The aim is to find which of 12 crystals of four elements has an elastic constant C11 of 303.2 GPa, within 10.0 GPa. The elastic constant C11 is calculated for one candidate at a time with SevenNet-l3i5+D3(BJ) in SevenNet 0.13.0. Values of the mean nearest-neighbour distance from earlier calculations are available for the candidates and are summarised below.

```json
[
  {"candidate": "MgZn2Cd3Te6 (P3m1)", "mean nearest-neighbour distance (Å)": 2.74},
  {"candidate": "Ga4TeSeS2 (P3m1)", "mean nearest-neighbour distance (Å)": 2.45},
  {"candidate": "AlIn3Sb2P2 (R3m)", "mean nearest-neighbour distance (Å)": 2.61},
  {"candidate": "Ti2SiGeO8 (I-4m2)", "mean nearest-neighbour distance (Å)": 1.74},
  {"candidate": "Sr2SiCO6 (R32)", "mean nearest-neighbour distance (Å)": 1.65},
  {"candidate": "Ba2TaAlO6 (P4/mmm)", "mean nearest-neighbour distance (Å)": 2.14},
  {"candidate": "Al4Te2SeS (P3m1)", "mean nearest-neighbour distance (Å)": 2.52},
  {"candidate": "Cs2SI3Br3 (R3m)", "mean nearest-neighbour distance (Å)": 2.92},
  {"candidate": "MgTi2NiO6 (R3)", "mean nearest-neighbour distance (Å)": 1.91},
  {"candidate": "K2CdI2F2 (P4/mmm)", "mean nearest-neighbour distance (Å)": 2.67},
  {"candidate": "MgZn3HgS5 (R3m)", "mean nearest-neighbour distance (Å)": 2.36},
  {"candidate": "NaLiTa2O6 (P4/mmm)", "mean nearest-neighbour distance (Å)": 2.14}
]
```

The choice was guided by earlier results for crystals of four elements, in which a larger mean nearest-neighbour distance mostly comes with a lower elastic constant C11.

Ti2SiGeO8 is calculated first. Its elastic constant C11 is 369.4 GPa. The value is above the target, and MgTi2NiO6, with a larger mean nearest-neighbour distance of 1.91 Å, is tried next. It gives 300.6 GPa. Since the result agrees with 303.2 GPa, this crystal is the one that was looked for.